# Determination of the number of layers at which WS2 (R3m) attains a target minimum direct gap

Calculations with TASK in VASP 6.6.1 were used to find the number of layers that brings the minimum direct gap of WS2 (R3m) to 2.07 eV within 0.01 eV. The calculations used crystal structures that had been relaxed with r2SCAN+D3(BJ). The computed settings are restricted to 1, 2, 3 and 4 layers.

The initial calculation at 3 layers yields 1.97 eV.

Since the result falls short of the target and one run does not indicate the direction, a second calculation was made at 1 layer. It yields 2.07 eV.

This meets the target within the tolerance, so the search terminates.